At which strain along [001] under uniaxial stress would the mean nearest-neighbour distance of CsRbSc2Se4 (C2/m) come to 2.936 Å, within 0.001 Å? We answered this with SevenNet-0 runs in SevenNet 0.13.0. Only the settings -1.5, -1, -0.5 and 0 % were accessible to the calculations.

We started at 0 %, which gave 2.942 Å.

So far the value had been too high. As stretching a crystal usually moves its atoms apart, the search continued at -1 %, where the result was 2.936 Å. That result lay close enough to the target of 2.936 Å, so no further runs were made.